The target is a mean nearest-neighbour distance of 2.048 Å for SrGeO3 (cubic perovskite), with a tolerance of 0.003 Å. The biaxial strain in the (111) plane is varied between runs, each calculated with rigid-ion Morse in LAMMPS. At settings other than -3.6, -2.4, -1.2 and 0 %, no runs could be done.

The calculation at 0 % serves as a starting point and gives 2.073 Å. The current result is too high, and stretching a crystal usually moves its atoms apart. This fixes the side on which the next setting is chosen. At -1.2 % the calculation gives 2.057 Å. Drawing a straight line through the two most recent results gives an estimate of about -1.9 %. At the nearest available setting, -2.4 %, the value is 2.041 Å. No available setting meets the tolerance. The target of 2.048 Å lies between the results for the neighbouring settings -2.4 % and -1.2 %, of which -2.4 % comes closer, at 2.041 Å. A straight line through the two results reaches the target near -1.9 %.